# Candidates among films that contain copper with a prescribed surface energy

To find a crystal with a surface energy of 2.2 J/m² (tolerance 0.1 J/m²) among 13 films that contain copper, we calculated candidates individually with EAM in LAMMPS. The mean nearest-neighbour distance of each candidate, known from earlier calculations, is listed in the following table.

| candidate | crystal structure | film | mean nearest-neighbour distance (Å) |
|---|---|---|---|
| Co2NiCu2(001) | Immm | 6.2 Å | 2.480 |
| Ni3CuPt2(001) | P2/m | 6.2 Å | 2.494 |
| Al2CuAg(110) | P4mm | 5.9 Å | 2.686 |
| Al3Cu2(0001) | P-3m1 | 10.0 Å | 2.446 |
| TiCu2Mo(100) | Pmn2_1 | 6.6 Å | 2.605 |
| AlCu8(100) | I4/mmm | 7.6 Å | 2.531 |
| Cu4Ag3Pt(11-20) | R3m | 6.8 Å | 2.583 |
| CuAu2(0001) | P-3m1 | 19.8 Å | 2.694 |
| TiAlCu2(110) | P4mm | 6.2 Å | 2.577 |
| AlCoCu(11-20) | P3m1 | 6.7 Å | 2.521 |
| AlCu2Ag2(11-20) | R3m | 5.6 Å | 2.600 |
| NiCu6(100) | C2/m | 12.6 Å | 2.520 |
| Cu3AgPt2(010) | Amm2 | 5.5 Å | 2.539 |

The choice of the next candidate was based on earlier results for films that contain copper, in which a larger mean nearest-neighbour distance mostly accompanies a lower surface energy. For Cu3AgPt2(010), the first candidate, the calculated surface energy is 1.8 J/m². Being too low, the value calls for a smaller mean nearest-neighbour distance. For Co2NiCu2(001), with 2.480 Å, the result is 2.3 J/m². Accordingly, this is the crystal being sought, found after two runs.